# Screening films with (100) faces that contain oxygen for a target electron affinity

Among 12 films with (100) faces that contain oxygen, one with an electron affinity of 3.36 eV to within 0.20 eV is sought. Candidates are calculated one after another, using TPSS in VASP 6.6.1. The crystal structures had been relaxed beforehand with PBEsol.

The candidates and their band gap, known from earlier calculations, are as follows.

\begin{tabular}{lrrr}
\hline
candidate & crystal structure & film & band gap (eV) \\
\hline
GaInO3(100) & C2/m & 12.7 Å & 2.00 \\
Zr2SO3(100) & – & 10 Å, S at the surface & 1.53 \\
AlPO4(100) & I-4 & 10.1 Å & 4.28 \\
ZrO2(100) & – & 10 Å, O at the surface & 3.83 \\
HfTiO4(100) & Pmn2\_1 & 3.9 Å & 4.44 \\
GeSnO4(100) & Cmmm & 12.9 Å & 0.92 \\
SnSiO4(100) & Pmn2\_1 & 5.9 Å & 1.59 \\
BaSrZr2O6(100) & I-42m & 8.7 Å & 3.75 \\
Zr2SeO3(100) & – & 10 Å, Se at the surface & 0.78 \\
SiGeO4(100) & P2\_1 & 4.4 Å & 4.32 \\
ZrTiO4(100) & Pmma & 7.8 Å & 2.52 \\
HfO2(100) & – & 7 Å, O at the surface & 3.84 \\
\hline
\end{tabular}

Earlier results for films with (100) faces that contain oxygen show that those with a larger band gap mostly have a smaller electron affinity. This guides the choice of candidates.

The search begins with Zr2SeO3(100), which gives 4.98 eV.

As the result lies above the target, ZrTiO4(100) is chosen next for its larger band gap of 2.52 eV. It yields 4.15 eV.

A straight line through the last two results places the target at a band gap of about 4.18 eV. Of the remaining candidates, AlPO4(100) comes closest, at 4.28 eV, and gives 4.16 eV.

The value for AlPO4(100) runs counter to the rule of thumb and moves away from the target. Factors other than the band gap evidently contribute, and further candidates are examined. With the value too high, the next choice is HfTiO4(100), whose band gap of 4.44 eV is larger. The calculation gives 3.16 eV.

This meets the target within the tolerance, and the crystal sought is thus identified.